We want to know the strain along [111] under uniaxial stress at which RuSi (P2_13) has a mean nearest-neighbour distance of 2.396 Å, to within 0.001 Å. The runs below were done with vdW-DF-cx in SIESTA 5.4.2. Keep in mind that runs exist for -3, -1.5, 0, +1.5 and +3 % only.

We start at -3 %, which gives 2.390 Å.

The value so far is too low. Since stretching a crystal usually moves its atoms apart, the next run moves to -1.5 %, which gives 2.396 Å.

This meets the target within the tolerance. In total the search took two runs.